### Which of the crystals that contain indium has the wanted band gap

The question is which of 14 crystals that contain indium has a band gap of 1.78 eV, within 0.06 eV. We calculate the band gap with r2SCAN+D3(BJ)-ATM in the unnamed code, one candidate at a time. So before starting, here is the volume per atom of each candidate, as found in earlier calculations.

```
candidate           volume per atom (Å³)
GaIn3BiAs3 (Amm2)                   29.0
In2O3 (Pbca)                        12.5
AlInCdO4 (R3m)                      12.1
Ga2In2BiSbAs2 (Pm)                  29.1
GaInSe3 (R32)                       23.4
In4SbAsP2 (Pmm2)                    28.3
ZnIn2S4 (P6_3mc)                    22.8
GaInBiAs (R3m)                      29.8
AlGa2InP4 (Amm2)                    21.4
In3Sb2As (P3m1)                     32.6
AlGaIn2Sb3As (Cm)                   30.0
Sc7InN8 (C2/m)                      11.5
Al3InBAs5 (R3m)                     21.9
GaInGe2Te6 (P312)                   31.2
```

Earlier results for crystals that contain indium show that those with a larger volume per atom mostly have a smaller band gap. That gives us a way to choose the next candidate.

First we calculate AlGaIn2Sb3As. The result is 0.46 eV.

The result is below the target, so we pick a crystal with a smaller volume per atom, namely In2O3 at 12.5 Å³, and get 1.74 eV.

That meets the target of 1.78 eV within the tolerance, so this crystal is the answer. The search took two runs.